AlGa5P6 (P3m1) and shear strain between [0001] and [1-100]: a step-by-step search for a wanted mean nearest-neighbour distance

Here we search for the shear strain between [0001] and [1-100] that brings the mean nearest-neighbour distance of AlGa5P6 (P3m1) to 2.346 Å, to within 0.001 Å. Each trial is a calculation with PBEsol in VASP. Only 0, +2.25, +4.5 and +6.75 % are available as settings for the runs, and any answer must be chosen from among them.

Our first calculation, at 0 %, yields 2.355 Å.

Since the first run sat at the edge of the available settings and its value was too high, all remaining candidates lie on one side. Of these, +4.5 % comes next, and it gives 2.349 Å.

A straight line through the last two runs reaches the target at about +6.8 %. The nearest setting available is +6.75 %, and it gives 2.346 Å.

This is close enough to 2.346 Å to count as a match, so no further runs are needed. In total we made three runs.

The following table sums up each run discussed so far, starting with the earliest.

```
strain (%)  mean nearest-neighbour distance (Å)
0                                         2.355
4.5                                       2.349
6.75                                      2.346
```